# Search over biaxial strain in the (11-20) plane for the volume per atom of In2AsP (R3m)

At which biaxial strain in the (11-20) plane does the volume per atom of In2AsP (R3m) reach 27.546 Å³, within 0.090 Å³? Calculations with PBE in VASP answer this. Values are available at -2.4, -1.2, 0, +1.2 and +2.4 %. Other settings have no entries.

We start at +1.2 %. This gives 28.465 Å³. Because stretching a crystal usually gives it more volume, a value that is too high calls for a move to 0 %. The run with 0 % gives 28.015 Å³. A straight line through the last two runs reaches the target at about -1.3 %. The nearest available setting is -1.2 %. It gives 27.575 Å³. This is within the tolerance. The search ends here.